**A search among crystals of four elements for a chosen minimum direct gap**

My question here is which of 11 crystals of four elements reaches a minimum direct gap of 0.52 eV, with a tolerance of 0.10 eV. I answered it by calculating candidates one after another with r2SCAN+D3(BJ) in GPAW 26.7.0. The geometries come from an earlier relaxation with r2SCAN. To guide the search, I use the mean atomic mass, which is known for all candidates and given below.

| candidate | structure | mean atomic mass (u) |
|---|---|---|
| AlGaIn2P4 | Cm | 56.28 |
| CdCu2SnTe4 | I-42m | 108.58 |
| Zn2CdSeS2 | P3m1 | 64.38 |
| CsSnIBr2 | P4/mmm | 107.67 |
| KAgGeS3 | P2_1 | 52.63 |
| Ga2TeSeS | Cc | 75.62 |
| Zn2Al3InO8 | R-3m | 32.47 |
| SrGeTeO6 | P312 | 42.65 |
| Na2SrGeS4 | I-42m | 41.81 |
| Al2Ga4As3P3 | P3m1 | 54.21 |
| Al2Ga4As3P3 | Pm | 54.21 |

For crystals of four elements, previous results indicate that the minimum direct gap is mostly smaller when the mean atomic mass is higher. This tells me which candidate to take next. The first candidate is Zn2Al3InO8, with a minimum direct gap of 3.62 eV. Since the value exceeds the target, the next candidate should have a higher mean atomic mass. I chose CsSnIBr2 (107.67 u) and obtained 0.45 eV. The calculation for CsSnIBr2 gives 0.45 eV, which satisfies the target. I needed two runs in all.